Worked exercise: from a list of 13 crystals of space group Fmmm, identify one with a longitudinal speed of sound of 4.771 km/s, give or take 0.100 km/s. The calculations use MACE-MPA-0 in MACE 0.3.16 and are done one by one. Earlier calculations have provided the mean nearest-neighbour distance for every candidate. These are collected in the following table.

```
candidate	mean nearest-neighbour distance (Å)
CoNiB	2.12
TiTa2Al9	2.67
Mn2Fe3	2.43
NbMo2	2.72
Ba2Hf2S3O3	2.43
CsSnPbCl5	2.83
Cr2Pd3Pt3	2.77
Nb2Re	2.71
Pd2SeO	2.23
MnSnBi	2.90
Nb2W3	2.77
K5Sr2P3	3.27
CoMo2	2.55
```

We are guided by earlier results for crystals of space group Fmmm: within this group, a larger mean nearest-neighbour distance mostly goes with a lower longitudinal speed of sound. Starting with CoMo2, the calculation gives 5.673 km/s. Since the value is too high, we choose NbMo2, with a larger mean nearest-neighbour distance of 2.72 Å, and obtain 6.410 km/s. This result for NbMo2 runs against the rule of thumb, showing that other things besides the mean nearest-neighbour distance matter. The search continues. Since the value is too high, we choose MnSnBi, with a larger mean nearest-neighbour distance of 2.90 Å, and obtain 3.169 km/s. A linear estimate from the last two results points to a mean nearest-neighbour distance of roughly 2.81 Å. Among those not yet tried, CsSnPbCl5 lies nearest with 2.83 Å, and we obtain 2.074 km/s. The result for CsSnPbCl5 moved away from the target, against the rule of thumb, so the mean nearest-neighbour distance is not all that counts. The search goes on. Since the value is too low, we choose Cr2Pd3Pt3, with a smaller mean nearest-neighbour distance of 2.77 Å, and obtain 4.817 km/s. This crystal is therefore the one we wanted, found after five runs.